## A target band gap among crystals that contain beryllium

I have 11 crystals that contain beryllium to choose from and want one with a band gap of 2.34 eV, within 0.20 eV. The band gap is calculated with HSE06@PBE in GPAW 26.7.0, candidate by candidate. Before these calculations, I relaxed the crystal structures with r2SCAN. I do not need to calculate the mean atomic mass. It is known for all candidates and listed here.

```
candidate         structure  mean atomic mass (u)
BeS             zinc blende                 20.54
ZnBeCdSe3              P3m1                 70.62
BeSiN2               Pca2_1                 16.28
MgBe2P2               P-3m1                 20.86
KBe2BCl2O3              R32                 20.76
Be4SeS3               P-43m                 26.40
Be2C           antifluorite                 10.01
BeCd4Te3Se2              Cm                 99.94
BeCd3SeS3               R3m                 65.17
Mg3ZnBe2Cd2S8            P2                 39.85
BeCd5Se3S3             P3m1                 75.35
```

Earlier results on crystals that contain beryllium link a higher mean atomic mass to a smaller band gap in most cases, and I rely on that when picking candidates.

1. I begin the search with Be4SeS3 and obtain a band gap of 3.59 eV.
2. Since the value is too high, I choose a crystal with a higher mean atomic mass, namely Mg3ZnBe2Cd2S8 at 39.85 u. Its result is 3.65 eV.
3. Contrary to the rule of thumb, Mg3ZnBe2Cd2S8 takes the value further from the target. Evidently the mean atomic mass does not decide everything, and I continue. To bring the value down, I go to a crystal with a higher mean atomic mass: BeCd3SeS3 (65.17 u). It gives 2.41 eV.

This candidate is the one I wanted, found after three runs.